At which share of Al replaced by In does the bulk modulus of ScAl3O6 (R3) reach 220.0 GPa, within 2.0 GPa? To answer this, calculations with PBEsol in GPAW are run at several settings. Runs can be made at 0, 33.3, 66.7 and 100 %, but not at values in between or beyond these.

The first run, at 66.7 %, gives 183.1 GPa.

So far the value is below the target. To learn which way to go, we make a second run at 0 %, and it returns 220.2 GPa.

This meets the target of 220.0 GPa within the tolerance, and so the search is finished.

An interpolation between the runs places the setting for exactly 220.0 GPa at about 0.4 %.